# Finding the biaxial strain in the (110) plane that gives C (diamond) a chosen volume per atom

The aim here is a volume per atom of 5.876 Å³ for C (diamond), to within 0.030 Å³, by adjusting the biaxial strain in the (110) plane. Each trial is a calculation with GFN1-xTB in tblite. It helps to keep in mind that the calculations cover just -3, -1.5, 0, +1.5 and +3 %, and nothing beyond these settings.

The first run, at 0 %, gives 5.566 Å³. The value so far is too low. Since stretching a crystal usually gives it more volume, the next setting to try is +3 %, on the side this points to. It gives 5.865 Å³. The value now falls within the accepted range around the target, so the search is complete after two runs.